**Selecting from crystals of space group I4/mmm that contain platinum by maximum lasting d-shell moment**

Calculations with PBEsol+DMFT in w2dynamics are used to find which of 10 crystals of space group I4/mmm that contain platinum has a maximum lasting d-shell moment of 2.5 μB to within 0.1 μB, treating one candidate at a time. The geometries were not optimized with the present method. They had been relaxed with PBEsol in advance. The calculations assume a paramagnet at 600 K.

The table below lists the maximum instantaneous d-shell moment of each candidate, as obtained in earlier calculations.

```
candidate  max. instantaneous moment of a d shell (μB)
CoPt2                                            1.797
Mn5CoPt2                                         2.995
CoPtMo2                                          1.756
Mn4Pt5                                           3.925
Co4Pt5                                           1.781
Co8Pt                                            1.619
Cr2Pd5Pt                                         4.106
Fe2CoPt                                          2.545
MnCo5Pt2                                         3.540
NiPt2                                            1.064
```

Among crystals of space group I4/mmm that contain platinum, earlier results indicate that a larger maximum instantaneous d-shell moment mostly goes with a larger maximum lasting d-shell moment. The search uses this as a guide. Beginning with Fe2CoPt, the calculation yields a maximum lasting d-shell moment of 2.1 μB. The result lies below the target. Moving to a larger maximum instantaneous d-shell moment, the next candidate is Mn5CoPt2 (2.995 μB), which gives 2.5 μB. The result matches the target of 2.5 μB within the tolerance, so this crystal is the one sought, found after two runs.